The target is an ionisation energy of 5.220 eV, within 0.200 eV. The candidates are 13 films with (100) faces. They are calculated one after the other with LAK in VASP. The geometries used here were relaxed with r2SCAN first.

Earlier calculations give the band gap for each candidate. The values are listed below.

| candidate | crystal structure | film | band gap (eV) |
|---|---|---|---|
| KMgBi(100) | P4/nmm | 12.2 Å | 0.50 |
| Ge(100) | P4_32_12 | 11.9 Å, H-capped | 1.58 |
| Sc3InN4(100) | I4/mmm | 4.5 Å | 1.66 |
| Li2GeO3(100) | Cmc2_1 | 14.5 Å | 4.62 |
| SnO2(100) | Pbcn | 9.5 Å | 1.76 |
| LiC(100) | Immm | 9.1 Å | 3.91 |
| Cd2SeS(100) | Pmn2_1 | 8.4 Å | 2.12 |
| Al4GaSb5(100) | Imm2 | 8.7 Å | 1.11 |
| ZrO2(100) | P4_2/nmc | 10.8 Å | 4.06 |
| SiO2(100) | rutile | 10.5 Å | 5.68 |
| GeO2(100) | Pbcn | 8.6 Å | 2.61 |
| ZrSe2(100) | Pca2_1 | 13.3 Å | 1.21 |
| Si2Ge3Sn(100) | Pmn2_1 | 8.1 Å, H-capped | 1.68 |

Earlier work on films with (100) faces links band gap to ionisation energy. A larger band gap mostly comes with a higher ionisation energy. The choice of candidates follows this.

ZrO2(100) is calculated first and gives 6.170 eV. The result is above the target, so we pick a crystal with a smaller band gap. This is GeO2(100), with 2.61 eV. It yields 8.838 eV. The result for GeO2(100) moved away from the target, against the rule of thumb. So the band gap is not all that counts. The search continues. Since the result is too high, the next choice is KMgBi(100), with a smaller band gap of 0.50 eV. The calculation gives 3.536 eV. A straight line through the last two results puts the target at a band gap of about 1.17 eV. Of the remaining candidates, ZrSe2(100) comes nearest, at 1.21 eV. It gives 4.455 eV. The last two results, joined by a straight line, suggest a band gap of about 1.80 eV. Next is SnO2(100), whose band gap of 1.76 eV comes nearest. It gives 8.328 eV. Too high. Next comes Ge(100), whose band gap is smaller at 1.58 eV. Its result is 5.094 eV. This is within the tolerance. The search is complete.